We determine the strain along [100] under uniaxial stress at which Co3Au3Sn2 (Amm2) attains a mean nearest-neighbour distance of 2.5651 Å to within 0.0010 Å, using PBEsol in VASP. No setting other than -3, -2, -1 and 0 % can be sampled.

A first calculation at −2 % returns 2.5739 Å. The value obtained so far is too high. It is known that stretching a crystal usually moves its atoms apart, so the search moves to −3 % and obtains 2.5647 Å. The search is complete after two runs, since this value matches the target within the tolerance.